This search concerns Ge3Sn2Te3Se2 (Cm): which share of Te replaced by S gives a mean nearest-neighbour distance of 2.76 Å, within 0.01 Å? Each run is a PBEsol calculation in GPAW. The settings available for the runs are 0, 33.3, 66.7 and 100 %, and no others.

Run one is at 100 %. It gives 2.53 Å. The value from the first run, made at the extreme setting, is too low. With only one direction left, we take 66.7 % next. The result is 2.62 Å.

A linear estimate based on the last two runs gives 15 %. Next is 0 %, the closest available setting, with a result of 2.77 Å. That is within the tolerance, and the search ends after three runs.

The runs described above are summarized below in the order they were performed.

```
share replaced (%)	mean nearest-neighbour distance (Å)
100	2.53
66.7	2.62
0	2.77
```